Question: which of 13 crystals that contain gallium has a band gap of 3.52 eV, within 0.10 eV? The band gap is calculated for one candidate at a time with MS2 in VASP 6.6.1. Before these calculations, each structure was relaxed with PBE.

Listed below, the mean atomic mass of every candidate, known beforehand.

| candidate | mean atomic mass (u) |
|---|---|
| Lu2AlGaO6 (R3) | 54 |
| CsGaTe2 (C2/c) | 114 |
| Sc2AlGaSb4 (P4/mmm) | 84 |
| AlGa2As3 (P3m1) | 65 |
| Ga2In2SbN3 (Pm) | 67 |
| Al3Ga5N8 (P3m1) | 34 |
| GaAlN2 (P3m1) | 31 |
| La2AlGaO6 (R-3) | 47 |
| GaInN2 (Cm) | 53 |
| GaHg (P2_13) | 135 |
| Sc4AlGaN6 (Pmmm) | 30 |
| Sr2GaAgO4 (P4/mmm) | 52 |
| Al7GaN8 (P3m1) | 23 |

Among crystals that contain gallium, those with a higher mean atomic mass have mostly had a smaller band gap in earlier results. The choice follows this trend.

1. Starting with Ga2In2SbN3, the band gap comes out as 0.00 eV.
2. A lower mean atomic mass should raise the result. Candidate Al7GaN8 (23 u) gives 3.55 eV.

This crystal is the one sought. Search complete.